Finding the biaxial strain in the (010) plane that gives ZrSnPb2O6 (Pmm2) the wanted effective electron mass

The question here is at which biaxial strain in the (010) plane the effective electron mass of ZrSnPb2O6 (Pmm2) reaches 0.499 mₑ, within 0.006 mₑ. Calculations with PBEsol in SIESTA 5.4.2 are used to answer it. Runs are possible at 0, +1.2, +2.4 and +3.6 % and at no other setting.

At 0 %, the first calculation gives 0.441 mₑ.

The starting setting sat at the edge of what is available, and the value it produced is too low. That leaves only settings on one side. Running +2.4 % next gives 0.498 mₑ.

This meets the tolerance, and no further runs are needed.